### Looking for the biaxial strain in the (010) plane that gives Mg2SiGeO6 (Cc) the wanted band gap

Task: tune the biaxial strain in the (010) plane until Mg2SiGeO6 (Cc) has a band gap of 4.138 eV, within 0.009 eV. All runs are r2SCAN in VASP. Structures come from an earlier relaxation with PBEsol. The available settings are limited to -2.4, -1.2, 0, +1.2 and +2.4 %, and the answer must be sought among these.

At 0 % the first run comes out at 4.078 eV. That falls short, but one run isn't enough to pick a direction. At -2.4 % we get 4.142 eV.

That matches 4.138 eV within the tolerance. Search finished. If we interpolate between the runs, the exact value of 4.138 eV falls at about -2.25 %.